Target density of HfTiPb2O6 (P4/mmm) and the corresponding pressure

We require the pressure that brings the density of HfTiPb2O6 (P4/mmm) to 9.779 g/cm³ (tolerance 0.050 g/cm³). Runs were made with MACE at the MACE-MPA-0 level. Only the settings 0, 5, 10, 15 and 20 GPa are available for calculation.

We began at 10 GPa, which gives 9.541 g/cm³. The result stands too low, and pressure raises the density. On that basis 15 GPa is chosen next and gives 9.760 g/cm³. This meets the target of 9.779 g/cm³ within tolerance. The search is complete after two runs.